### Search among crystals that contain selenium for a given minimum direct gap

Among 10 crystals that contain selenium, one is sought whose minimum direct gap lies within 0.030 eV of 1.254 eV. Each candidate is calculated in turn with rev-vdW-DF2 in VASP 6.6.1.

The mean nearest-neighbour distance of each candidate is known from earlier calculations and is listed below.

| candidate | structure | mean nearest-neighbour distance (Å) |
|---|---|---|
| Ga4Se3S | Cm | 2.431 |
| Mg2CdSn5Se8 | Pm | 2.697 |
| Bi2Se2O | P4/nmm | 2.604 |
| Ga8Se7S | Pm | 2.451 |
| HfPtSe2S2 | P3m1 | 2.521 |
| In6Se5S | Cm | 2.641 |
| BSe | R-3m | 1.892 |
| SeI | Aea2 | 2.500 |
| Sn4SeS3 | Imm2 | 2.638 |
| W2Te3Se | P-6m2 | 2.691 |

Within crystals that contain selenium, the mean nearest-neighbour distance and the minimum direct gap have so far tended to move in opposite directions, those with a larger mean nearest-neighbour distance mostly having a smaller minimum direct gap. This informs the selection.

1. Candidate 1: Ga8Se7S. Result: 0.740 eV.
2. Below target. Next: Ga4Se3S, smaller mean nearest-neighbour distance (2.431 Å). Result: 0.849 eV.
3. Since the value lies below the target, BSe is chosen for its smaller mean nearest-neighbour distance of 1.892 Å. Its result is 2.927 eV.

After three runs, the search was stopped. The selection rule, applied to the data collected, places the required mean nearest-neighbour distance between 1.892 Å and 2.431 Å. No untried candidate lies within these bounds. Nearest result: Ga4Se3S, with 0.849 eV.